The question is which of 12 crystals that contain cadmium has a maximum zone-centre phonon frequency without LO shift of 171.92 cm⁻¹, to within 10.00 cm⁻¹. To answer it, we calculate the maximum zone-centre phonon frequency without LO shift candidate by candidate, using PBEsol in the unnamed code. Earlier calculations give us the volume per atom of every candidate, listed here:

| candidate | volume per atom (Å³) |
|---|---|
| Zn4CdS5 (R3m) | 20.228 |
| CdAu5 (F-43m) | 18.657 |
| MgCd5S6 (Cm) | 24.319 |
| Cd3Br4F2 (I4/mmm) | 29.542 |
| Zn3CdO4 (P-4m2) | 12.725 |
| CdSiAsP (I2_12_12_1) | 22.221 |
| CdSe (P4_2/mnm) | 29.623 |
| ZnCdHgTe3 (P3m1) | 32.136 |
| Mg2Zn2CdSe5 (Imm2) | 24.936 |
| Ba2CdSe2F2 (P-4m2) | 24.214 |
| Zn2Cd3Te3S2 (R3m) | 27.763 |
| K2ZnCdSb2 (P-6m2) | 32.301 |

Here is a helpful pattern from earlier results: among crystals that contain cadmium, the maximum zone-centre phonon frequency without LO shift mostly falls as the volume per atom rises. So we let the volume per atom guide our choice.

1. We start with Zn2Cd3Te3S2. Its maximum zone-centre phonon frequency without LO shift comes out as 307.61 cm⁻¹.
2. We are above the target, which points to a larger volume per atom. The next candidate is K2ZnCdSb2, with a volume per atom of 32.301 Å³, and it gives 174.09 cm⁻¹.

That is the crystal we wanted. The search ends here.